For ZrHf3O8 (P-42m), the biaxial strain in the (001) plane giving a mean nearest-neighbour distance of 2.044 Å within 0.001 Å is sought by calculation (PET-OMAD-S, UPET). Only the following settings are open for runs: -2.25, -1.5, -0.75 and 0 %.

Initial setting 0 %. Result: 2.051 Å.

The value is too high. Stretching a crystal usually moves its atoms apart, so the search moves to −0.75 %, which gives 2.044 Å.

That meets the target 2.044 Å within tolerance. Search stopped after two runs.